## Setting strain along [0001] under uniaxial stress to reach a chosen isotopically pure lattice thermal conductivity at 300 K in Al2O3 (R-3c)

The aim is to find the strain along [0001] under uniaxial stress at which Al2O3 (R-3c) attains an isotopically pure lattice thermal conductivity at 300 K of 38.17 W/(m K) (tolerance 0.20 W/(m K)). Calculations with PBEsol in VASP 6.6.1 are used to answer this. Only the settings -3, -2, -1 and 0 % are accessible to the calculations.

A first calculation is made at 0 %, with the result 34.75 W/(m K). An extreme setting was used for the first run, and the resulting value fell short of the target. The remaining settings all lie on one side of it. Of these, -2 % came next and gave 38.17 W/(m K). The value is sufficiently close to the target of 38.17 W/(m K), and the search is complete after two runs.